The aim is to identify which of 13 crystals of space group R-3 has a volume per atom of 10.2 Å³, within 0.3 Å³. The volume per atom is calculated for one candidate at a time, using r2SCAN in VASP 6.6.1. For all candidates, the mean atomic mass is available in advance. The values are as follows.

| candidate | mean atomic mass (u) |
|---|---|
| CaSnO3 | 41 |
| In2O3 | 56 |
| LaSn2BiO6 | 68 |
| SiSn3O8 | 43 |
| La2MgGeO6 | 47 |
| NiPt3As8 | 104 |
| CoNiSe3 | 71 |
| CsAsF6 | 40 |
| WSeO6 | 45 |
| CoNiS3 | 43 |
| BaSnF6 | 46 |
| CoNiO3 | 33 |
| Li2MgC2O6 | 14 |

The selection of candidates is guided by earlier results for crystals of space group R-3, in which a higher mean atomic mass mostly goes with a larger volume per atom.

The first candidate is NiPt3As8, whose volume per atom comes out as 17.6 Å³.

This is too high, so a crystal with a lower mean atomic mass is chosen next: In2O3, with a mean atomic mass of 56 u. It gives 13.5 Å³.

A linear estimate from the two most recent results puts the target near a mean atomic mass of 17 u. The nearest remaining candidate is Li2MgC2O6 (14 u), which yields 9.0 Å³.

The straight line through the two latest results reaches the target at a mean atomic mass near 25 u. CoNiO3, whose mean atomic mass of 33 u is the closest among those left, gives 8.7 Å³.

The calculation for CoNiO3 moves the result away from the target. Since this contradicts the rule of thumb, the mean atomic mass cannot be the only relevant factor. The search proceeds with the remaining candidates. Being below the target, this result points to a crystal with a higher mean atomic mass. SiSn3O8, whose mean atomic mass is 43 u, gives 10.1 Å³.

This is the crystal that was sought, and the search concludes here.